Selection of a crystal with a given refractive index from crystals that contain fluorine

It is to be determined which of 13 crystals that contain fluorine reaches a refractive index of 1.553, with a tolerance of 0.010. The calculations are run one candidate at a time in the unnamed plane-wave code, with r2SCAN+D4. From earlier calculations, the following values of band gap are available for the candidates:

```
candidate                  band gap (eV)
LiF (rock salt)                   10.399
MgZnF4 (I4_1md)                    5.540
ZnF2 (P4_2/mnm)                    4.282
Na3LiF4 (Pm-3m)                    7.681
CaF2 (fluorite)                    8.066
BaSrCu2S2F2 (P4mm)                 2.023
RbCdF3 (cubic perovskite)          3.963
HgH4C3NF2 (P-1)                    2.777
MgF2 (P4_2/mnm)                    8.117
NaLi3F4 (Pm-3m)                    8.996
RbAsF6 (R-3)                       6.687
CaF2 (Pnnm)                        7.623
RbMgF3 (cubic perovskite)          8.365
```

The candidates were chosen with the help of a trend seen in earlier results for crystals that contain fluorine: where the band gap is larger, the refractive index is mostly lower.

RbAsF6 is calculated first, and its refractive index comes out as 1.411. Since the value is too low, a smaller band gap is looked for. ZnF2 (4.282 eV) is chosen and gives 1.555. With this, the sought crystal is found, and no further candidates were calculated.